At which biaxial strain in the (001) plane does the mean nearest-neighbour distance of ZnSnAs2 (I-42d) reach 2.520 Å, within 0.001 Å? Calculations with HSE12s in VASP 6.6.1 answer this. The available settings are -1, -0.5, 0, +0.5 and +1 %. Runs at other settings are not possible.

Run 1 at +1 %: 2.525 Å. It is known that stretching a crystal usually moves its atoms apart. As the value so far is too high, 0 % is chosen next and yields 2.515 Å. From a straight line through the last two results, the target lies near +0.50 %. At +0.5 %, the closest available setting, the result is 2.520 Å. This is within the tolerance, so the search ends.